Which of these 14 crystals of space group R3m has a mean nearest-neighbour distance of 2.672 Å, within 0.020 Å? We calculate the mean nearest-neighbour distance for one candidate at a time, using PET-MAD-S 1.6 in UPET.

Before we start, the table shows the known mean atomic mass of every candidate.

| candidate | mean atomic mass (u) |
|---|---|
| GaAlP2 | 39.66 |
| Al4In4Sb3AsP4 | 70.71 |
| TiCdAsP | 66.54 |
| Re3WTe4S4 | 115.09 |
| Cd4HgTe5 | 128.82 |
| In4B3P7 | 50.61 |
| TiAlWC | 67.67 |
| HfTaSiC | 99.88 |
| AlGa3Sb4 | 90.40 |
| Al3GaSb4 | 79.71 |
| Sc2Hf3PC4 | 70.44 |
| SiGe4SnN8 | 39.24 |
| Y3Sc4N7 | 38.90 |
| Al2In2As3P | 67.42 |

Earlier results for crystals of space group R3m show that those with a higher mean atomic mass mostly have a larger mean nearest-neighbour distance. We use this to guide our choice.

First we calculate GaAlP2 and get a mean nearest-neighbour distance of 2.365 Å. To bring the value up, we go to a crystal with a higher mean atomic mass: Al3GaSb4, at 79.71 u. This gives 2.670 Å. This crystal meets the target of 2.672 Å, so no more candidates need to be checked. In total the search took two runs.